### Si5C7 (Amm2): which pressure gave the density we were after

The question was at which pressure the density of Si5C7 (Amm2) would reach 2.45 g/cm³, within 0.01 g/cm³, and we answered it with rev-vdW-DF2 calculations in VASP. Only the settings 0, 0.5, 1 and 1.5 GPa are admissible for the calculations.

We started at 0 GPa and got 2.41 g/cm³.

At this point the value was too low. We knew that pressure raises the density, so we moved to 1 GPa, which gave 2.48 g/cm³.

Going by a straight line through the two latest results, the target sat at roughly 0.57 GPa. The closest setting on offer was 0.5 GPa, which came out at 2.45 g/cm³.

That fell inside the tolerance, and we were done after three runs.